### Search over strain along [0001] under uniaxial stress for a target maximum zone-centre phonon frequency without LO shift in BeO (wurtzite)

The question for this part of the work was at what strain along [0001] under uniaxial stress the maximum zone-centre phonon frequency without LO shift of BeO (wurtzite) comes to 875.05 cm⁻¹, within 1.00 cm⁻¹. We answered it with PBEsol calculations in Quantum ESPRESSO 7.5. Only the settings -3, -1.5, 0, +1.5 and +3 % were available for runs, and no values between them have been computed.

We began at 0 % and obtained 868.55 cm⁻¹. As the value fell short of the target and one point could not show the way, we added a run at -1.5 %, which returned 874.37 cm⁻¹. This brought the search to an end after two runs: the setting -1.5 % gives 874.37 cm⁻¹, as close to 875.05 cm⁻¹ as required.